Which of 12 crystals of space group P-3m1 that contain tellurium has an elastic constant C11 of 87.89 GPa, within 9.00 GPa? This was determined by calculating the elastic constant C11 of one candidate at a time in MACE with MACE-MPA-0.

From earlier calculations, mean nearest-neighbour distance is available for every candidate and is given in the table below.

| candidate | mean nearest-neighbour distance (Å) |
|---|---|
| Y2PTe2O | 2.66 |
| Zn3Te2Se | 2.78 |
| CoNiTe4 | 2.58 |
| MnFeTe2 | 2.72 |
| W2TeO9 | 1.92 |
| Pt3SnTe8 | 2.75 |
| MoTe2O9 | 1.91 |
| AlAuTe2 | 2.91 |
| Sn3Te2S | 3.08 |
| Pb6Te5Se | 3.24 |
| MnZnTe2 | 2.90 |
| MnCdTe2 | 2.96 |

Since earlier results for crystals of space group P-3m1 that contain tellurium show that a lower elastic constant C11 is mostly found together with a larger mean nearest-neighbour distance, the candidates were chosen accordingly.

The first candidate is MnCdTe2, for which an elastic constant C11 of 64.35 GPa is obtained.

Too low a value is obtained, so the search moves to a smaller mean nearest-neighbour distance. MnZnTe2, at 2.90 Å, gives 65.57 GPa.

The value is too low. A candidate with a smaller mean nearest-neighbour distance, Zn3Te2Se at 2.78 Å, was calculated next and yields 84.88 GPa.

This crystal meets the tolerance and is the one that was looked for.